Which share of Zn replaced by Mg gives ZnSe (wurtzite) a lattice parameter c of 6.86 Å? We accept any result within 0.01 Å. To find out, we run PBE calculations in GPAW. Keep in mind that only a few settings are available. They are 0, 25, 50, 75 and 100 %.

Our starting point is 50 %. There the calculation gives 6.77 Å. This value is too low. One run does not tell us which way to go. So we make a second run at 25 %, which gives 6.71 Å. The result moved in the wrong direction. The next run is on the other side, at 75 %. It gives 6.82 Å. A straight line through the two latest points crosses the target at roughly 93 %. So we go to 100 %, the nearest setting. This gives 6.86 Å. We have hit the target within the tolerance. The search is over.

The table below lists every run described above, in the order in which it was made.

| share replaced (%) | c (Å) |
|---|---|
| 50 | 6.77 |
| 25 | 6.71 |
| 75 | 6.82 |
| 100 | 6.86 |